The search is for a crystal among 12 crystals of space group P3m1 that contain carbon whose minimum direct gap is 1.38 eV within 0.10 eV. Calculations with r2SCAN in VASP are done for one candidate at a time.

For each candidate, volume per atom is already known from earlier calculations and is listed here:

\begin{tabular}{lr}
\hline
candidate & volume per atom (Å³) \\
\hline
InSiCN & 12.6 \\
Hf2Si3C5 & 12.5 \\
Zr2Si3C5 & 12.7 \\
TiSi7C8 & 10.7 \\
HfSi2C3 & 12.1 \\
HfTi2SiC4 & 13.0 \\
Si2PbC3 & 12.8 \\
ZrSi2C3 & 12.3 \\
GaSiCN & 10.8 \\
Si5GeC6 & 10.6 \\
Ti2Si3C5 & 11.4 \\
SiC3 & 8.1 \\
\hline
\end{tabular}

The choice was guided by a trend seen in earlier results for crystals of space group P3m1 that contain carbon: a larger volume per atom mostly comes with a smaller minimum direct gap. The first candidate is SiC3, for which a minimum direct gap of 3.69 eV is obtained. The value is too high. A candidate with a larger volume per atom, GaSiCN at 10.8 Å³, was calculated next and yields 3.32 eV. This is too high, so a crystal with a larger volume per atom is taken next: HfTi2SiC4, with a volume per atom of 13.0 Å³. It gives 1.18 eV. Taking the last two results as a straight line, the target corresponds to a volume per atom of roughly 12.8 Å³. Si2PbC3 (12.8 Å³) is the nearest remaining candidate, and 1.37 eV is obtained for it. This is therefore the crystal that was being looked for, with the target of 1.38 eV met within tolerance.